Here the aim is to find, among 10 films with (100) faces, one with a work function of 4.837 eV, within 0.100 eV. The calculations use PBE in SIESTA and cover one candidate at a time.

Below, the mean nearest-neighbour distance of each candidate is given. All values stem from earlier calculations.

| candidate | crystal structure | film | mean nearest-neighbour distance (Å) |
|---|---|---|---|
| SrPd2As2(100) | I4/mmm | 6.7 Å | 2.6595 |
| BaCa2Si3(100) | – | 8 Å, Ca at the surface | 2.8266 |
| RbHg2(100) | Imma | 5.3 Å | 3.2201 |
| Ni2PI(100) | Pmn2_1 | 3.5 Å | 2.2005 |
| W3Mo2(100) | C2/m | 6.5 Å | 2.6231 |
| RhIrO4(100) | Cmmm | 6.4 Å | 1.9589 |
| TiCd(100) | P4/nmm | 8.6 Å | 2.8079 |
| CoCu2(100) | I4/mmm | 3.7 Å | 2.4005 |
| NiGe(100) | – | 8 Å, Ge at the surface | 2.3920 |
| RuO2(100) | – | 11 Å, O at the surface | 1.9411 |

Earlier work on films with (100) faces gives a rule. A larger mean nearest-neighbour distance mostly means a smaller work function. The search follows this rule.

The search begins with RhIrO4(100), which gives 6.081 eV. This lies above the target. A crystal with a larger mean nearest-neighbour distance is tried next: CoCu2(100), at 2.4005 Å. The result is 4.111 eV. A straight line through the last two results puts the target at a mean nearest-neighbour distance of about 2.2378 Å. Of the candidates left, Ni2PI(100) comes nearest, at 2.2005 Å. It gives 4.807 eV. The value is close enough to 4.837 eV. This crystal is therefore the answer.